The task is to pick from 8 crystals that contain sulfur the one whose density is 3.14 g/cm³, to within 0.05 g/cm³. Each candidate in turn is calculated with PBE, using VASP.

We already have the mean atomic mass for all candidates. The table lists it.

\begin{tabular}{lrr}
\hline
candidate & structure & mean atomic mass (u) \\
\hline
CsHgS & P4/mmm & 121.9 \\
SiTeS & P4mm & 62.6 \\
Be3Cd2S & P4/mmm & 47.3 \\
In4TeS & Cmmm & 103.2 \\
Be2S3 & Pmm2 & 22.8 \\
AlTlS3 & R-3m & 65.5 \\
CaYS6 & Pm-3m & 40.2 \\
ZnS7 & Pm-3m & 36.2 \\
\hline
\end{tabular}

A guide for crystals that contain sulfur: when the mean atomic mass is higher, the density is mostly higher. Earlier results show this.

1. We start with Be2S3, which gives 1.87 g/cm³.
2. Since the value is too low, the next candidate has a higher mean atomic mass. That is AlTlS3, with 65.5 u. Its result is 5.05 g/cm³.
3. A straight line through the last two results puts the target at a mean atomic mass of about 39.9 u. The closest remaining candidate is CaYS6, at 40.2 u. It gives 3.14 g/cm³.

This crystal fits. No further candidate is needed.